You vary the biaxial strain in the (010) plane for LaZn2 (Imma) until its density comes to 7.369 g/cm³ within 0.010 g/cm³. The calculations run in SIESTA with PBEsol. You can run the calculation only at -1.5, -0.75, 0, +0.75 and +1.5 %.

At 0 %, the first calculation yields 7.257 g/cm³. So far the result is too low. We know that stretching a crystal usually lowers its density. This tells us which side to search, and the next run uses -1.5 %, which gives 7.393 g/cm³. With the target bracketed by -1.5 % and 0 %, you choose -0.75 % between them and obtain 7.327 g/cm³. No setting reaches the target of 7.369 g/cm³. The neighbouring settings -1.5 % and -0.75 % give results on either side of it, but neither lies within the tolerance. The closer one is -1.5 %, with 7.393 g/cm³. A straight line between the two results crosses the target at about -1.23 %.